At which strain along [1-100] under uniaxial stress does the volume per atom of AlCu (WC type) reach 12.62 Å³, within 0.01 Å³? Calculations with LDA in SIESTA 5.4.2 answer this. Sampling is restricted to -2, -1, 0, +1 and +2 %, with nothing in between.

A first calculation at 0 % returns 12.65 Å³. It is known that stretching a crystal usually gives it more volume. With the current value too high, that points to −2 %, and the run there gives 12.56 Å³. Drawing a straight line through the last two points puts the target near −0.7 %, so −1 % comes next and gives 12.62 Å³. After three runs, −1 % gives 12.62 Å³, which meets the target of 12.62 Å³.